### Screening crystals of the Cu3Au type for a given bulk modulus

This section identifies which of 11 crystals of the Cu3Au type reaches a bulk modulus of 162 GPa to within 8 GPa. Each candidate is calculated in turn with MACE-MPA-0 in MACE 0.3.16.

Values of mean nearest-neighbour distance for all candidates, known from earlier calculations, are collected in the table below.

| candidate | mean nearest-neighbour distance (Å) |
|---|---|
| MnPt3 | 2.7784 |
| AuSn3 | 3.2828 |
| LaBi3 | 3.5461 |
| HfIr3 | 2.8089 |
| YNi3 | 2.7380 |
| La3In | 3.5892 |
| Ti3Zn | 2.8377 |
| Cu3Pd | 2.6336 |
| Zr3Al | 3.0964 |
| AlCo3 | 2.5217 |
| FeCu3 | 2.5852 |

Among crystals of the Cu3Au type, a larger mean nearest-neighbour distance mostly goes with a lower bulk modulus, according to earlier results. The search uses this trend.

Zr3Al is calculated first and gives a bulk modulus of 113 GPa. To raise the result, we select Ti3Zn, with a smaller mean nearest-neighbour distance of 2.8377 Å. Its value is 102 GPa. The value for Ti3Zn lies further from the target than expected from the mean nearest-neighbour distance. This shows that the mean nearest-neighbour distance is not all that counts. The search proceeds. To raise the result, we select AlCo3, with a smaller mean nearest-neighbour distance of 2.5217 Å. Its value is 163 GPa. This crystal is therefore the one sought, found after three runs.